Among 12 crystals that contain lutetium we look for a crystal whose formation energy is −0.78 eV/atom to within 0.10 eV/atom. Each candidate is calculated separately with PBEsol, using GPAW.

Earlier calculations have already determined the mean nearest-neighbour distance of each candidate. These values are listed here.

```
candidate     structure  mean nearest-neighbour distance (Å)
LuPdSb     half-Heusler                                2.785
LuSc2N3           P-3m1                                2.264
Lu2MgTa         Heusler                                3.068
LuScP2O8          I-4m2                                1.663
LuGa5Co          P4/mmm                                2.567
Lu4CdNi           F-43m                                2.836
LuCoCuP2          I-4m2                                2.386
Lu2ScAlO6            R3                                2.010
LuAgSi            P-62m                                2.702
LuScTi2O7          C2/m                                1.884
LuNi2GeB2        I4/mmm                                2.144
LuCuIN             P3m1                                2.166
```

For crystals that contain lutetium, earlier results indicate that a larger mean nearest-neighbour distance mostly goes with a higher formation energy. The search uses this relation.

1. First, LuSc2N3 is calculated, with a formation energy of −2.01 eV/atom.
2. Since the value falls short of the target, we turn to a crystal with a larger mean nearest-neighbour distance, LuAgSi (2.702 Å). Its result is −0.63 eV/atom.
3. Joining the last two results by a straight line gives a mean nearest-neighbour distance of about 2.654 Å for the target. Among those left, LuGa5Co is closest, at 2.567 Å, and it gives −0.49 eV/atom.
4. The result for LuGa5Co moved away from the target, contrary to the rule of thumb. The mean nearest-neighbour distance is therefore not all that determines the result. The search continues. A candidate with a smaller mean nearest-neighbour distance should bring the value down. The next one is LuCoCuP2, whose mean nearest-neighbour distance is 2.386 Å, and it gives −0.84 eV/atom.

The search ends here after four runs: this crystal meets the target.